Among 11 films with (110) faces, which one comes to a surface energy of 3.085 J/m², within 0.100 J/m²? To find out, PBEsol calculations are run in SIESTA, one crystal at a time. The mean nearest-neighbour distance of each candidate is known from earlier calculations:

| candidate | crystal structure | film | mean nearest-neighbour distance (Å) |
|---|---|---|---|
| AgSe(110) | zinc blende | 12.4 Å | 2.56 |
| CdO(110) | rock salt | 15.2 Å | 2.31 |
| TlBr(110) | rock salt | 9.3 Å | 3.12 |
| LaNiBi(110) | half-Heusler | 11.7 Å | 2.70 |
| AlRu(110) | CsCl type | 12.6 Å | 2.57 |
| RbBr(110) | rock salt | 4.8 Å | 3.25 |
| YNiBi(110) | half-Heusler | 11.3 Å | 2.68 |
| TiNbCu2(110) | P4mm | 8.8 Å | 2.54 |
| Fe3Ni2(110) | I4/mmm | 3.5 Å | 2.39 |
| TiN(110) | rock salt | 9.0 Å | 2.04 |
| ZnO(110) | zinc blende | 6.5 Å | 1.91 |

For films with (110) faces, earlier results suggest that mean nearest-neighbour distance and surface energy move in opposite directions: a larger mean nearest-neighbour distance usually means a lower surface energy. This is how the candidates are chosen.

We start with AlRu(110). Its surface energy comes out as 2.696 J/m².

Below the target. Next is Fe3Ni2(110), with a mean nearest-neighbour distance of 2.39 Å, which is smaller. The calculation gives 3.092 J/m².

The result is within the tolerance. This is the crystal we were searching for.